The question here concerns Na3BN2 (P2_1/c): what biaxial strain in the (100) plane brings its band gap to 1.61 eV, give or take 0.01 eV? Calculations with PBEsol, carried out in VASP, provide the answer. Runs can be made at -1.6, -0.8, 0, +0.8 and +1.6 %, but not at values in between or beyond these.

Starting at 0 %, we obtain 1.68 eV. The result is too high, but a single run leaves the direction open. A second calculation at +0.8 % gives 1.65 eV.

A straight line through the last two runs reaches the target at about +1.87 %. The nearest available setting is +1.6 %, and there the result is 1.61 eV. That is within the tolerance around the target of 1.61 eV, which brings the search to an end.